Determination of the pressure at which BaTe (rock salt) attains a specified band gap

Calculations with PBEsol in the unnamed plane-wave code are used to establish the pressure that gives BaTe (rock salt) a band gap of 0.94 eV, to within 0.03 eV. Runs are limited to the following settings: -2, -1, 0, 0.3, 0.7, 1.5, 3, 5, 7.5 and 10 GPa.

Starting at 0 GPa, the calculation yields 1.46 eV. The value is above the target, and the direction of change is not yet known, so -2 GPa is tried next. It gives 1.61 eV. The last two runs, joined by a straight line, put the target at roughly 6.93 GPa. The run is made at 7.5 GPa, the nearest available setting, and gives 1.04 eV. A linear estimate from the last two results places the target near 9.17 GPa. The closest setting available is 10 GPa, which yields 0.92 eV. The target of 0.94 eV is thus reached within the tolerance, and the search ends here.